Target: a volume per atom of 26.1 Å³ for GdScIn (P6_3/mmc), within 0.1 Å³. Setting varied: biaxial strain in the (0001) plane. Method: MACE-MPA-0 in MACE. Values are available at -1.6, -0.8, 0, +0.8 and +1.6 %. Other settings have no entries.

First run: at 0 %, 26.5 Å³. Because stretching a crystal usually gives it more volume, a value that is too high calls for a move to -1.6 %. The run with -1.6 % gives 25.8 Å³. A straight line through the last two runs reaches the target at about -0.91 %. The nearest available setting is -0.8 %. It gives 26.1 Å³. This is within the tolerance. The search ends here.

All runs from this search are listed below in the order they were made.

| strain (%) | volume per atom (Å³) |
|---|---|
| 0 | 26.5 |
| -1.6 | 25.8 |
| -0.8 | 26.1 |